This search seeks the share of S replaced by Se for which WMoTe2S2 (single layer) has a lattice parameter a of 3.368 Å, with a tolerance of 0.004 Å. Each run is an r2SCAN calculation performed in VASP 6.6.1. Within this study, a crystal can be evaluated at 0, 25, 50, 75 and 100 % only.

A first calculation is made at 50 % and returns 3.401 Å. As the result exceeds the target and its dependence on the setting is not yet known, a second point is taken at 75 %, which gives 3.420 Å.

A linear estimate from the last two runs places the target near 7 %. The closest setting available is 0 %, which yields 3.366 Å. The target of 3.368 Å is thereby met within the tolerance, and the search stops here.